The question is which of 10 crystals that contain gallium has a volume per atom equal to 18.32 Å³ to within 0.50 Å³. Candidates are calculated one after another with PBE, using the unnamed code.

Each candidate is listed with its mean atomic mass, which does not need to be calculated.

| candidate | structure | mean atomic mass (u) |
|---|---|---|
| Al4Ga3 | F-43m | 45.30 |
| BaGaSiCl | P4/mmm | 67.65 |
| GaInAs2 | P-4m2 | 83.60 |
| GaAs2 | P-3m1 | 73.19 |
| Ga3P2 | R-3c | 54.22 |
| Zn2Ga2O3 | P-6m2 | 45.46 |
| Ga3As | R-3m | 71.02 |
| GaH3 | P6_3/mcm | 18.19 |
| MnGa3 | Fm-3m | 66.03 |
| GaIn3P4 | I-42m | 67.26 |

For crystals that contain gallium, earlier results indicate that mean atomic mass and volume per atom mostly rise together: a higher mean atomic mass goes with a larger volume per atom. This relation is used to select candidates. Starting with GaAs2, the calculation yields a volume per atom of 25.48 Å³. Since the value exceeds the target, the search moves to a lower mean atomic mass. Ga3P2, at 54.22 u, gives 20.42 Å³. The two most recent results, on a straight line, reach the target at a mean atomic mass of approximately 46.35 u. Calculated next: Zn2Ga2O3 (45.46 u), with 14.53 Å³. The search ends here without a candidate. According to the rule that guided it and the values computed so far, the wanted crystal would have a mean atomic mass from 45.46 u to 54.22 u, and none of the candidates not yet computed lies in that interval. Of the crystals computed, Ga3P2 came closest, at 20.42 Å³.